I want to find, among 10 crystals of space group I4_1/amd that contain oxygen, one with a minimum optical phonon frequency of 95.40 cm⁻¹, within 2.00 cm⁻¹. I compute the candidates one after another with PET-OMAD-S in UPET.

Before starting, I collect the known bulk modulus of each candidate from earlier calculations in a table.

| candidate | bulk modulus (GPa) |
|---|---|
| HfSiO4 | 222.4 |
| LiInO2 | 114.2 |
| HfO2 | 189.6 |
| TiO2 | 190.5 |
| ZrCO4 | 214.7 |
| SnSiO4 | 202.2 |
| InPO4 | 149.2 |
| YTaO4 | 134.3 |
| LuPO4 | 116.3 |
| LuVO4 | 111.4 |

Among crystals of space group I4_1/amd that contain oxygen, a higher bulk modulus has mostly gone with a higher minimum optical phonon frequency in earlier results. I let this guide my choice.

1. The first candidate is LuVO4, which gives 88.95 cm⁻¹.
2. The last value is too low. I continue with LuPO4, whose bulk modulus of 116.3 GPa is higher, and get 95.27 cm⁻¹.

The result is close enough to 95.40 cm⁻¹, so this crystal is my answer.